Locating the biaxial strain in the (0001) plane at which AlGaIn2O6 (P-6m2) attains a given band gap

Using ABINIT with PW91, we determine the biaxial strain in the (0001) plane at which the band gap of AlGaIn2O6 (P-6m2) comes to 1.595 eV, allowing a tolerance of 0.010 eV. The crystal structures had been relaxed with PBEsol before these calculations. Runs are limited to 0, +1.2, +2.4 and +3.6 %, and no intermediate settings are available.

At 0 %, the starting point, the result is 1.888 eV. A value that is too high at the outermost setting leaves only one direction for the search. The next run therefore used +2.4 %, and the value obtained was 1.693 eV.

A linear estimate from the last two results places the target near +3.6 %. We therefore run at +3.6 %, the closest available setting, and obtain 1.600 eV. The target value is thus reached within the tolerance, and the search ends at this point.